Which of these 15 films with (100) faces that contain fluorine has an ionisation energy of 8.261 eV, to within 0.200 eV? We find out by calculating candidates one after another with PBEsol in VASP 6.6.1.

Here is the mean nearest-neighbour distance of each candidate, taken from earlier calculations:

| candidate | crystal structure | film | mean nearest-neighbour distance (Å) |
|---|---|---|---|
| PbClF(100) | P4/nmm | 8.1 Å | 2.522 |
| LiSbBr2F2(100) | Pmn2_1 | 5.9 Å | 2.171 |
| BaZnAsF(100) | P4/nmm | 4.2 Å | 2.484 |
| CsScF4(100) | I-4m2 | 16.2 Å | 2.092 |
| Cd2HgF6(100) | Immm | 5.8 Å | 2.299 |
| MgFeF4(100) | Cmmm | 6.7 Å | 1.963 |
| NaBF4(100) | Cmcm | 10.2 Å | 1.558 |
| SrZnAsF(100) | P4/nmm | 4.1 Å | 2.409 |
| BaCdSbF(100) | P4/nmm | 6.8 Å | 2.672 |
| MgCdF4(100) | Cmmm | 10.4 Å | 2.029 |
| BaCdAsF(100) | P4/nmm | 8.8 Å | 2.597 |
| Li2AgF6(100) | P4_2/mnm | 9.5 Å | 1.891 |
| SnPbOF2(100) | Pmmn | 11.9 Å | 2.240 |
| MgF2(100) | rutile | 11.6 Å | 1.957 |
| CaHgF4(100) | Cmmm | 10.9 Å | 2.236 |

Among films with (100) faces that contain fluorine, those with a larger mean nearest-neighbour distance mostly have a lower ionisation energy, judging by earlier results. That shapes which candidate we try. For the first candidate, SnPbOF2(100), the ionisation energy is 5.877 eV. The result is below target, so a smaller mean nearest-neighbour distance is called for. Li2AgF6(100) has 1.891 Å and comes out at 8.811 eV. From the last two runs, a linear estimate suggests a mean nearest-neighbour distance near 1.956 Å. MgF2(100) is closest among the rest at 1.957 Å, and it comes out at 9.522 eV. Against the rule of thumb, MgF2(100) ends up further from the target. Mean nearest-neighbour distance is only part of the picture, so the search goes on. Since the value is too high, we try LiSbBr2F2(100), which has a larger mean nearest-neighbour distance of 2.171 Å. Result: 6.036 eV. A straight line through the last two results puts the target at a mean nearest-neighbour distance of about 2.034 Å. Of the crystals left, MgCdF4(100) comes nearest, at 2.029 Å, and it gives 8.124 eV. This is the crystal we were looking for, so the search stops after five runs.